## Search for the biaxial strain in the (100) plane that yields a specified mean nearest-neighbour distance in LiVGaS4 (Imma)

The aim is to identify the biaxial strain in the (100) plane for which the mean nearest-neighbour distance of LiVGaS4 (Imma) equals 2.376 Å to within 0.001 Å. This is addressed by calculations with GPAW at the PBEsol level. Runs can be carried out at 0, +1, +2 and +3 % and at no other settings.

At 0 %, a value of 2.360 Å is obtained.

The last value was found to be too low. This points to the side of +1 %, because stretching a crystal usually moves its atoms apart, and a value of 2.373 Å was obtained with that setting.

The previous step went in the right direction but not far enough. The next calculation is therefore performed further on, at +3 %, and gives 2.388 Å.

Since the results at +1 % and +3 % bracket the target, an intermediate setting, +2 %, is chosen. It yields 2.380 Å.

Neither +1 % nor +2 % gives a result within the tolerance of the target, although these neighbouring settings bracket 2.376 Å. The closest result is that of +1 %, 2.373 Å. By linear interpolation, the target would be reached at about +1.4 %.

The runs are summarized below in chronological order.

```json
[
  {"strain (%)": 0, "mean nearest-neighbour distance (Å)": 2.360},
  {"strain (%)": 1, "mean nearest-neighbour distance (Å)": 2.373},
  {"strain (%)": 3, "mean nearest-neighbour distance (Å)": 2.388},
  {"strain (%)": 2, "mean nearest-neighbour distance (Å)": 2.380}
]
```